For Sb2O3 (Fd-3m), the biaxial strain in the (001) plane is varied until the volume per atom lies within 0.02 Å³ of 17.44 Å³. The volume per atom at each setting is calculated with MACE-MPA-0+D3(BJ) in MACE. Runs are available only at -0.5, 0, +0.5 and +1 %.

A first calculation at 0 % yields 17.58 Å³.

The result so far is too high. Since stretching a crystal usually gives it more volume, the next run uses -0.5 %, which gives 17.45 Å³.

This meets the target of 17.44 Å³ within the allowed deviation. No further runs are needed.